# Searching crystals of space group R-3m for a target minimum direct gap

This search asks which of 11 crystals of space group R-3m has a minimum direct gap of 3.831 eV to within 0.090 eV. Candidates are calculated one by one with revPBE, using Elk. Structure relaxation had been done separately, with PBEsol. Below, each candidate is shown with its mean atomic mass, which is known beforehand.

```
candidate,mean atomic mass (u)
LiInSe2,70
CaMgS2,32
TlBiS2,119
RbBiS2,90
BaMgS2,56
GaP,50
NaInSe2,74
KBiS2,78
SrMgS2,44
TiCdN2,47
AlCuO2,31
```

In earlier results for crystals of space group R-3m, a higher mean atomic mass usually came with a smaller minimum direct gap. The search makes use of this.

The first candidate is SrMgS2, and its minimum direct gap comes out as 3.353 eV. Too low, so we pick a lower mean atomic mass. For CaMgS2, with 32 u, we get 3.784 eV. This crystal is the one we were looking for.